A wanted lattice parameter c for GeO2 (P3_121): finding the right share of O replaced by Se

In this example, the share of O replaced by Se is sought at which the lattice parameter c of GeO2 (P3_121) reaches 5.77 Å, within 0.01 Å. The question is answered by calculations with MACE-MPA-0 in MACE. Calculations can be run only at the following settings: 0, 2.08, 4.17 and 16.67 %.

The first run is made at 0 %, and a value of 5.72 Å is obtained. The search was started at an extreme setting, and the result came out too low. Only one direction is left open. With 2.08 %, the next run yields 5.75 Å. By a linear estimate through the last two points, about 3.5 % would be needed. The run is therefore made at 4.17 %, the nearest available setting, and gives 5.78 Å. The target is therefore met within the tolerance, and the search ends here after three runs.